The aim is to find, among 13 crystals of space group P-4m2, one whose volume per atom comes to 25.716 Å³, within 1.000 Å³. I ran SevenNet-0+D3(BJ) in SevenNet for one candidate at a time.

The table below gives the known mean atomic mass of every candidate.

| candidate | mean atomic mass (u) |
|---|---|
| GaAlN2 | 31.2 |
| Zn2SeS | 60.4 |
| Al2SbP | 51.7 |
| GaInSb2 | 107.0 |
| GaBP2 | 35.6 |
| Zr3HfO8 | 48.3 |
| Nb2Co2SnPb | 104.9 |
| CuAgI2 | 106.3 |
| LuNbO4 | 55.3 |
| ZnHgI4 | 128.9 |
| CsKMgSe2 | 70.9 |
| AlInBi2 | 139.9 |
| GaInAs2 | 83.6 |

For crystals of space group P-4m2, the earlier data suggest a pattern: the mean atomic mass and the volume per atom mostly rise together. So when I needed a larger volume per atom, I looked at candidates with a higher mean atomic mass.

First I calculated Zr3HfO8 and got 11.352 Å³.

The value lies below the target, so I went on to CuAgI2, whose mean atomic mass is higher (106.3 u). It gave 29.987 Å³.

Following a straight line through the last two results leads to a mean atomic mass of about 93.0 u. I ran GaInAs2, the nearest remaining candidate at 83.6 u, and obtained 25.595 Å³.

This crystal is the one I was looking for, so the search ends here.